The question is at which share of Pb replaced by Ge the lattice parameter c of BaPb3 (R-3m) reaches 23.586 Å, within 0.200 Å. Calculations with PET-OMAD-S in UPET 0.3.1 answer it. Runs are available only at 0, 22.2, 66.7, 77.8 and 100 %.

Starting at 22.2 %, the calculation gives 25.178 Å. The result is too high. To learn the direction, a second run is made at 77.8 %. It gives 23.189 Å. The last two runs, joined by a straight line, point to about 67 %. The next run is at 66.7 %, the nearest setting. It gives 23.690 Å. The target of 23.586 Å is reached within the tolerance. The search ends here after three runs.